Searching crystals with the cubic Laves structure for a target density

We sought, among 13 crystals with the cubic Laves structure, one with a density of 7.55 g/cm³, within 0.50 g/cm³. The density was calculated for one candidate at a time, using revTPSS in VASP.

The table below lists the known mean atomic mass of each candidate.

```
candidate  mean atomic mass (u)
Au2Pb                     200.4
Au2P                      141.6
NbCo2                      70.3
SrAl2                      47.2
TaCo2                      99.6
CaAl2                      31.3
HfCo2                      98.8
ZrCo2                      69.7
CaPt2                     143.4
TiCo2                      55.2
CaPd2                      84.3
BaAl2                      63.8
Au2Bi                     201.0
```

Guided by earlier results for crystals with the cubic Laves structure, candidates were chosen on the basis that a higher mean atomic mass mostly goes with a higher density among them.

For Au2Pb, the first candidate, the calculated density is 15.82 g/cm³. Next, TaCo2 was chosen for its lower mean atomic mass of 99.6 u, since the previous value was too high. It yields 13.52 g/cm³. With the value above the target, we turned to CaAl2, whose mean atomic mass is lower at 31.3 u, giving 2.48 g/cm³. Assuming a linear relation between the last two points, the target corresponds to a mean atomic mass of roughly 62.7 u. Among the candidates left, BaAl2 is closest at 63.8 u, and it yields 4.26 g/cm³. With the value below the target, we turned to HfCo2, whose mean atomic mass is higher at 98.8 u, giving 12.71 g/cm³. Following the linear estimate of about 77.4 u for the mean atomic mass, the next candidate was CaPd2 (84.3 u), which yields 7.54 g/cm³. Since its value matches the target of 7.55 g/cm³ within the tolerance, this crystal is the one that was looked for.